For ReWTe4 (P-6m2), the pressure is changed until the lattice parameter a is 3.5581 Å, within 0.0070 Å. All runs are done with rev-vdW-DF2 in VASP. Only the values 0, 1.5, 3 and 6 GPa can be sampled in the calculations.

The search begins at 0 GPa, which gives 3.5994 Å. The value so far is too high. We know that pressure usually shortens the lattice parameters. The next run therefore used 1.5 GPa. It gave 3.5618 Å. This value is close enough to the target. The search is complete after two runs.